Setting the band gap of YZnGaO4 (R3m) by biaxial strain in the (10-10) plane

At what biaxial strain in the (10-10) plane does the band gap of YZnGaO4 (R3m) reach 2.10 eV, within 0.01 eV? Calculations with PBE in CP2K answer this. Runs are possible only at -1.6, -0.8, 0, +0.8 and +1.6 %.

Start at 0 %. This gives 2.17 eV.

The value is too high. One run cannot tell the direction. We try -1.6 % next and get 2.22 eV.

A straight line through the last two runs reaches the target near +2.24 %. The nearest available setting is +1.6 %, which gives 2.09 eV.

Close enough to the target of 2.10 eV. The search ends after three runs.